BaCl2 (fluorite): finding the strain along [001] under uniaxial stress that gives a chosen transverse strain

Which strain along [001] under uniaxial stress brings the transverse strain of BaCl2 (fluorite) to 0.406 %, within 0.040 %? Calculations with PBE, carried out in VASP 6.6.1, settle this. The available runs are limited to -1.5, -0.75, +0.75 and +1.5 %.

A first calculation at −0.75 % gives 0.198 %.

The current value is too low. Since a crystal that is stretched in one direction usually shrinks across it, the setting should move accordingly. The next run uses −1.5 %. Its value is 0.399 %. With this result the target is met within the tolerance. In total the search took two runs.